# Adjusting strain along [1-100] under uniaxial stress to reach a target volume per atom for NaFe2O3 (P-3m1)

PBE calculations in Quantum ESPRESSO 7.5 are used to find the strain along [1-100] under uniaxial stress at which NaFe2O3 (P-3m1) has a volume per atom of 10.69 Å³, to within 0.01 Å³. Calculations can be done at -0.75, 0, +0.75 and +1.5 % only.

The first run, at 0 %, gives 10.72 Å³. So far the result is too high. Because stretching a crystal usually gives it more volume, the search moves to −0.75 %. The result there is 10.69 Å³. This is within the tolerance, so the search ends.